### Finding the pressure that gives Al2GaBN4 (P3m1) a chosen lattice parameter c

In this example we want to find the pressure at which the lattice parameter c of Al2GaBN4 (P3m1) comes to 9.6880 Å, within 0.0070 Å. We answer this with calculations using PBEsol in VASP 6.6.1. Only 0, 3, 6, 9 and 12 GPa are available as settings for the runs, and any answer must be chosen from among them.

At 12 GPa, the starting point of the search, the result is 9.6283 Å. Because the current value is too low, we need to push it the other way. Here a basic physical fact helps: pressure usually shortens the lattice parameters. Following it, we choose 6 GPa and obtain 9.6918 Å.

The result lies within the tolerance, which means the search is finished. Reaching 9.6880 Å took two runs. By interpolating between our results, we find that exactly 9.6880 Å corresponds to about 6.36 GPa.